# A target maximum zone-centre phonon frequency without LO shift among crystals of space group Fm-3m

Which of 10 crystals of space group Fm-3m has a maximum zone-centre phonon frequency without LO shift of 174.1 cm⁻¹, within 30.0 cm⁻¹, is determined by calculating the maximum zone-centre phonon frequency without LO shift for one candidate at a time with PET-OMat-S in UPET 0.3.1.

For each candidate, the volume per atom has been obtained in earlier calculations. The values are as follows.

| candidate | volume per atom (Å³) |
|---|---|
| Zr3Sn | 22.216 |
| Zr2Ga6C | 16.619 |
| Ba2ZrTiO6 | 14.101 |
| Sr2CaMoO6 | 14.415 |
| Sr2FeSO6 | 11.275 |
| Li3As | 14.346 |
| Sr2HfSnO6 | 14.020 |
| SrFeRu2O6 | 12.083 |
| AlPd7 | 15.074 |
| Na3As | 23.179 |

A trend is known from earlier results for crystals of space group Fm-3m: a larger volume per atom mostly goes with a lower maximum zone-centre phonon frequency without LO shift. It is applied here to guide the choice.

The maximum zone-centre phonon frequency without LO shift of Zr2Ga6C, taken first, comes out as 237.7 cm⁻¹. A larger volume per atom is sought because the last value is too high. The candidate Zr3Sn (22.216 Å³) is taken and gives 175.6 cm⁻¹. This crystal is therefore the one sought, and the search ends after two runs.